# Finding the biaxial strain in the (100) plane that gives TiSnSe4 (P2/m) a desired density

Here the question is at which biaxial strain in the (100) plane the density of TiSnSe4 (P2/m) comes to 5.547 g/cm³ (within 0.007 g/cm³). Calculations with r2SCAN+D3(BJ) in VASP provide the answer. Runs are available at -3, -2, -1 and 0 % and at no other settings.

A first run at -3 % returns 5.651 g/cm³.

The value so far is too high. Since stretching a crystal usually lowers its density, the next run moved to -2 %, which gave 5.583 g/cm³.

We are closer now but not there yet, so we went on to -1 % and found 5.551 g/cm³.

This is close enough to 5.547 g/cm³ to satisfy the tolerance, and the search stops at this point.